# AlCuAsCl (R3m): finding the biaxial strain in the (0001) plane that gives a chosen strain normal to the plane

Which biaxial strain in the (0001) plane brings the strain normal to the plane of AlCuAsCl (R3m) to 0.716 %, within 0.200 %? Calculations with PBEsol, carried out in GPAW 26.7.0, settle this. The available runs are limited to -2.4, -1.2, +1.2 and +2.4 %.

The first run, at +2.4 %, gives -1.499 %. At this stage the value is too low. Because a crystal that is stretched in a plane usually gets thinner across it, the search moves to -1.2 %. The result is 0.827 %. The result falls within the tolerance around the target. The search is complete after two runs.